To find the pressure for which the lattice parameter a of Te (Pm-3m) equals 3.116 Å within 0.004 Å, we run a series of r2SCAN calculations in VASP 6.6.1. The calculations are limited to a fixed set of settings, namely 0, 1.5, 3 and 4.5 GPa.

A first calculation at 0 GPa yields 3.186 Å.

So far the value is too high. Since pressure usually shortens the lattice parameters, the next run moves to the side that this points to, with 3 GPa, and gives 3.136 Å.

A linear estimate from the last two results puts the target near 4.2 GPa. We therefore run at 4.5 GPa, the closest available setting, and obtain 3.114 Å.

This is close enough to the target of 3.116 Å, within the tolerance, and the search ends after three runs.